The Debye temperature should be 265.54 K, within 10.00 K. Candidates: 11 crystals of four elements, calculated in turn with SevenNet-l3i5 in SevenNet. The table lists the mean nearest-neighbour distance of each candidate, taken from earlier calculations.

```json
[
  {"candidate": "Bi8TeSe3O8 (C2/m)", "mean nearest-neighbour distance (Å)": 2.53},
  {"candidate": "Ba2ScHfO6 (Fm-3m)", "mean nearest-neighbour distance (Å)": 2.27},
  {"candidate": "CdPb5Se2S4 (C2/m)", "mean nearest-neighbour distance (Å)": 2.87},
  {"candidate": "YScIn2N4 (P2/m)", "mean nearest-neighbour distance (Å)": 2.34},
  {"candidate": "Sr6SiGeO2 (P4/mmm)", "mean nearest-neighbour distance (Å)": 2.75},
  {"candidate": "Ta3Nb3AlPt (R3)", "mean nearest-neighbour distance (Å)": 2.67},
  {"candidate": "SrHf2CdO6 (Fm-3m)", "mean nearest-neighbour distance (Å)": 2.23},
  {"candidate": "Hf2SiGeO8 (C222)", "mean nearest-neighbour distance (Å)": 1.88},
  {"candidate": "Hf4Al2CN (P-3m1)", "mean nearest-neighbour distance (Å)": 2.43},
  {"candidate": "Ca2LaRuO6 (R-3)", "mean nearest-neighbour distance (Å)": 2.11},
  {"candidate": "ScInSi2O7 (C2)", "mean nearest-neighbour distance (Å)": 1.73}
]
```

For crystals of four elements, earlier results link mean nearest-neighbour distance and Debye temperature: where the mean nearest-neighbour distance is larger, the Debye temperature is mostly lower. This sets the order of the search.

The first candidate is YScIn2N4. Its Debye temperature comes out as 487.25 K.

The result is too high. Moving to a larger mean nearest-neighbour distance, CdPb5Se2S4 at 2.87 Å gives 186.07 K.

Drawing a straight line through the last two results gives about 2.73 Å for the mean nearest-neighbour distance. Of those left, Sr6SiGeO2 (2.75 Å) is nearest: 263.02 K.

This crystal meets the target within the tolerance. The search stops here.